Here we search 14 crystals that contain tellurium for a density of 8.10 g/cm³, allowing 0.20 g/cm³ either way. Every calculation is a PBE+D3(BJ) run in VASP 6.6.1, made for one candidate before moving on. The mean atomic mass of each candidate is already known and is given in the table below.

```
candidate      structure  mean atomic mass (u)
TaNbTe2Se2          P3m1                   114
W2TeSe3             P3m1                   122
Ga6In2TeSe7         P3m1                    83
W3MoTe5Se3            Pm                   127
Bi2Sb6Te6SeS5         Pm                   108
BiSb3Te4Se2           Cm                   124
Ga8TeSe6S             Cm                    74
In6Te4SeS             Cm                   109
BiAsTe2S             R3m                   114
Ga3InTeSeS2         P3m1                    74
PtSnTe4             C2/m                   137
BiSbTe4            P-6m2                   140
Re3MoTe8              Pm                   140
Sb6Te6Se2S            Cm                   112
```

Earlier results for crystals that contain tellurium show that those with a higher mean atomic mass mostly have a higher density. We use this to guide the choice.

We begin with W2TeSe3, and its density is found to be 9.70 g/cm³. That is too high, so we turn to a crystal with a lower mean atomic mass: Bi2Sb6Te6SeS5, whose mean atomic mass is 108 u. It gives 6.37 g/cm³. Since the value is too low, we choose TaNbTe2Se2, with a higher mean atomic mass of 114 u, and obtain 8.08 g/cm³. That matches the target of 8.10 g/cm³, so this crystal is the one sought.